Problem: at which share of Te replaced by Se does the mean nearest-neighbour distance of TaCu3Te4 (P-43m) reach 2.44 Å, to within 0.01 Å? This is answered by calculations with PBEsol in CP2K. Calculations can only be run at the following settings: 0, 25, 75 and 100 %.

Starting at 0 %, the calculation gives 2.61 Å. The first run, at the outermost setting, gave a value that is too high. With that, the search can only move in one direction. Next comes 75 %, with a result of 2.46 Å. The step was in the correct direction yet fell short, so we move further, to 100 %, and obtain 2.44 Å. The result agrees with the target of 2.44 Å within the tolerance, so no further runs are needed.